Finding the share of As replaced by P that gives AlAsO4 (I-4) a target band gap

The task is to find the share of As replaced by P at which AlAsO4 (I-4) has a band gap of 5.693 eV, to within 0.070 eV. The calculations use LDA in CP2K 2026.2. Keep in mind that the structures were not relaxed with the same method: the relaxation was done with PBEsol. The available settings are 0, 25, 50, 75 and 100 %, and no others can be used for a run.

The first run, at 75 %, gives 4.938 eV. The result falls short of the target. To see which way to go, we make a second run at 50 %, giving 4.617 eV. That step took us the wrong way. At 100 %, on the opposite side, the result is 5.672 eV. That is within the tolerance, and the search ends here.

The table below lists every run described above, in the order in which it was made.

\begin{tabular}{lr}
\hline
share replaced (\%) & band gap (eV) \\
\hline
75 & 4.938 \\
50 & 4.617 \\
100 & 5.672 \\
\hline
\end{tabular}